Calculations with PBEsol in VASP are used to find at which pressure the lattice parameter c of Y2Ti2S2O5 (I4/mmm) comes to 22.070 Å, within 0.030 Å. The available settings are 0, 4, 8 and 12 GPa. No other settings can be run.

A first calculation at 0 GPa yields 22.692 Å. The last result is too high, and pressure usually shortens the lattice parameters. The next setting is 4 GPa. It yields 22.453 Å. A straight line through the last two runs reaches the target at about 10.4 GPa. The nearest available setting is 12 GPa. It gives 22.079 Å. This is within the tolerance, so the search ends.